For HfSiC2 (P3m1), the thickness of a film with (11-20) faces is sought at which the band gap comes to 0.43 eV, with a tolerance of 0.05 eV. Each run uses PBEsol as implemented in VASP. The available runs are restricted to the settings 5, 6.7, 8.4 and 10.1 Å.

At 10.1 Å, the first run yields 1.36 eV. Because the initial run was made at the extreme setting and its value was too high, the search could continue in one direction only. At 8.4 Å the value is 1.24 eV. Moving further in the same direction, to 5 Å, gives 0.46 eV, since the previous step was insufficient. With this result the target of 0.43 eV is met within the tolerance, and the search ends.